A target maximum zone-centre phonon frequency without LO shift among crystals that contain germanium

Candidates: 10 crystals that contain germanium. Target maximum zone-centre phonon frequency without LO shift: 266 cm⁻¹, within 20 cm⁻¹. Method: SevenNet-l3i5 in SevenNet, one candidate at a time.

The table lists the mean nearest-neighbour distance for each candidate. The values come from earlier calculations.

| candidate | structure | mean nearest-neighbour distance (Å) |
|---|---|---|
| LaGaGe | I4_1md | 2.7653 |
| SiGe2PbO8 | P2 | 1.8458 |
| Ti2GeO4 | spinel | 2.0967 |
| Mn3Ni3GeP2 | P-6 | 2.2930 |
| Ni3RuSi3Ge | Pm | 2.3409 |
| CoPtGe2 | Pmc2_1 | 2.3911 |
| MgZnGe2O4 | P3m1 | 2.0225 |
| Ca2Ge3O8 | C2/m | 1.9655 |
| Co2Ni2SiGe | P3m1 | 2.3433 |
| W2SiGeO8 | Cmm2 | 1.8855 |

Among crystals that contain germanium, a larger mean nearest-neighbour distance mostly goes with a lower maximum zone-centre phonon frequency without LO shift. Earlier results show this. The choice of candidate follows it.

Candidate one is Ni3RuSi3Ge. Result: 393 cm⁻¹.

The value lies above the target. A candidate with a larger mean nearest-neighbour distance is needed. CoPtGe2, at 2.3911 Å, gives 253 cm⁻¹.

This crystal meets the target of 266 cm⁻¹. The search stops.